## BP (zinc blende): the share of P replaced by Sb required for a given mean nearest-neighbour distance

What share of P replaced by Sb brings the mean nearest-neighbour distance of BP (zinc blende) to 2.00 Å, within 0.01 Å? This was settled by calculations with PET-MAD-S 1.6, using UPET 0.3.1. No runs can be made at settings other than 0, 25, 50, 75 and 100 %.

The first run, at 0 %, gave 1.97 Å.

Since the first run already used an extreme setting and its value came out too low, the search could only continue in one direction. The next run was made at 25 %, which gave 2.02 Å. The target of 2.00 Å could not be met within the tolerance. It falls between the results for 0 % and 25 %, two neighbouring settings, and of these 25 % is closer, with 2.02 Å. Interpolating linearly between the two results places the target at about 15 %.